Which of these 12 crystals of space group P4/mmm reaches a maximum zone-centre phonon frequency without LO shift of 298.98 cm⁻¹, within 20.00 cm⁻¹? Candidates are calculated singly with PBEsol in the unnamed code.

Below, mean nearest-neighbour distance for each candidate, taken from earlier calculations.

```
candidate  mean nearest-neighbour distance (Å)
LaYGa2O6                                2.0629
BaCaTi2O6                               2.1115
Ta3Co2Cu                                2.6484
NbRhIr2                                 2.7342
ZrHf3N4                                 2.2465
TaCo2Rh                                 2.5992
TiCrCN                                  2.0522
Nb5WMo4                                 2.7668
BaHfZn2                                 2.9638
Y2Al5GaN8                               2.0286
Zn2CdCu                                 2.6035
NaVSO2                                  2.1084
```

For crystals of space group P4/mmm, earlier results show that those with a larger mean nearest-neighbour distance mostly have a lower maximum zone-centre phonon frequency without LO shift, so the choice follows mean nearest-neighbour distance.

First, TiCrCN. Its maximum zone-centre phonon frequency without LO shift comes out as 627.97 cm⁻¹. The result is above the target, so we move to a larger mean nearest-neighbour distance and take Zn2CdCu, at 2.6035 Å. Result: 187.25 cm⁻¹. Too low, so the next pick has a smaller mean nearest-neighbour distance: TaCo2Rh, 2.5992 Å, giving 258.70 cm⁻¹. To bring the value up, we choose a smaller mean nearest-neighbour distance. ZrHf3N4 has 2.2465 Å and gives 535.43 cm⁻¹. Solution. To reach 298.98 cm⁻¹, the wanted crystal would need a mean nearest-neighbour distance between 2.2465 Å and 2.5992 Å, as follows from the results and the search rule. No untried candidate falls in this interval, and the search closes here. The closest value obtained was 258.70 cm⁻¹, for TaCo2Rh.